The task is to find the strain along [001] under uniaxial stress that gives HfTi7O16 (P1) a transverse strain of −0.54 %, to within 0.08 %. The runs use PET-MAD-S 1.6 in UPET. Calculations are available only at the following settings: -2, -1, +1 and +2 %.

The search begins at −1 %, with a result of 0.39 %.
The value so far is too high. Since a crystal that is stretched in one direction usually shrinks across it, the next run moves to +1 %, which gives −0.36 %.
The direction was right, the step too small. A run at +2 %, further on, gives −0.74 %.
Neither +1 % nor +2 % gives a result within the tolerance, although the target of −0.54 % falls between them and no setting lies in between. Of the two, +1 % comes closer, with −0.36 %. A straight line through both results meets the target at roughly +1.5 %.